For Si3GeC6 (R3m), the pressure is changed until the density comes to 3.744 g/cm³, within 0.010 g/cm³. Method: rev-vdW-DF2. Program: VASP 6.6.1. Runs are available only at 0, 2, 4 and 8 GPa.

The search starts at 4 GPa. The result is 3.873 g/cm³. The value is too high, and pressure raises the density. So 2 GPa comes next. It gives 3.799 g/cm³. The last two runs, joined by a straight line, point to about 0.5 GPa. The closest available setting is 0 GPa, which gives 3.740 g/cm³. This is within the tolerance. The search ends.

All runs are listed below in the order in which they were made.

```
pressure (GPa)  density (g/cm³)
4                         3.873
2                         3.799
0                         3.740
```